This search looked for the biaxial strain in the (001) plane that brought the density of SiO2 (rutile) to 4.282 g/cm³, within 0.010 g/cm³, using PBE calculations in VASP. The settings open to the runs were limited to -3.6, -2.4, -1.2 and 0 %.

The first run, at -3.6 %, gave 4.357 g/cm³. The last value was too high. The next setting, -1.2 %, was taken from the side indicated by the fact that stretching a crystal usually lowers its density, and the run gave 4.208 g/cm³.

A straight line through the last two runs reached the target at about -2.4 %. The nearest available setting was -2.4 %, which gave 4.282 g/cm³. This met the target within the tolerance. In all, three runs were made.